# Band gap of ZnSe (P6_3mc) versus biaxial strain in the (0001) plane: search for a target value

The aim is to find the biaxial strain in the (0001) plane at which the band gap of ZnSe (P6_3mc) reaches 1.111 eV, within 0.030 eV. Calculations with PBEsol in GPAW are used. Runs can be made at 0, +1.2, +2.4 and +3.6 % and at no other settings.

We start at 0 % and obtain 1.277 eV. With the value of the first run too high at the extreme setting, the search can proceed in one direction only. It continues with +2.4 %, giving 1.065 eV.

Between 0 % and +2.4 % the target is crossed, so +1.2 % comes next and yields 1.191 eV. No available setting reaches the target of 1.111 eV within tolerance. The results for the neighbouring settings +1.2 % and +2.4 % bracket it, but neither is close enough. The closest is +2.4 %, with 1.065 eV, and a straight line between the two results reaches the target at about +2.0 %.

All runs so far, in chronological order:

| strain (%) | band gap (eV) |
|---|---|
| 0 | 1.277 |
| 2.4 | 1.065 |
| 1.2 | 1.191 |